I want to know at which biaxial strain in the (010) plane the volume per atom of LiLa2RuO6 (P2_1/c) reaches 12.53 Å³, within 0.01 Å³. I answer this with PBE calculations in Quantum ESPRESSO. The available runs cover -2.25, -1.5, -0.75 and 0 % and nothing in between.

Starting at 0 %, I obtain 12.65 Å³.

With the value too high, I used what is known from physics: stretching a crystal usually gives it more volume. That pointed me to -1.5 %, and the run gave 12.53 Å³. That is within the tolerance, so I ended the search here after two runs.